**Screening crystals of three elements by band gap**

Target: a band gap of 3.404 eV, give or take 0.100 eV. Candidates: 10 crystals of three elements. Method: HSE06 in VASP 6.6.1, one crystal per run. Structure relaxation was done separately, with r2SCAN. For each candidate we already have the mean atomic mass:

| candidate | structure | mean atomic mass (u) |
|---|---|---|
| HfTi3O8 | Cmmm | 38 |
| In2SbAs | P4/mmm | 107 |
| AlInAs2 | P-4m2 | 73 |
| Ga6As5N | P31m | 67 |
| InBSb2 | P3m1 | 92 |
| AlB2N3 | Cc | 15 |
| Zn3BeSe4 | P-43m | 65 |
| Ta2Al3Ni | R-3m | 84 |
| Sr2VO4 | I4/mmm | 41 |
| Zn2SeS | I-42d | 60 |

Earlier results on crystals of three elements link the two properties. Where the mean atomic mass is higher, the band gap is mostly smaller, and this guides which candidate to try.

The first crystal calculated is In2SbAs. Result: 0.000 eV.

Since that is too low, we pick a crystal with a lower mean atomic mass, namely Zn2SeS at 60 u. It gives 2.851 eV.

A straight line through the last two results puts the target at a mean atomic mass of about 51 u. Of the candidates left, Sr2VO4 comes nearest, at 41 u, and gives 0.000 eV.

Sr2VO4 moves us away from the target instead of toward it. The mean atomic mass alone does not settle it. We go on searching. Since that is too low, we pick a crystal with a lower mean atomic mass, namely AlB2N3 at 15 u. It gives 4.581 eV.

Since that is too high, we pick a crystal with a higher mean atomic mass, namely HfTi3O8 at 38 u. It gives 3.447 eV.

That matches the target of 3.404 eV, so this crystal is the one, found after five runs.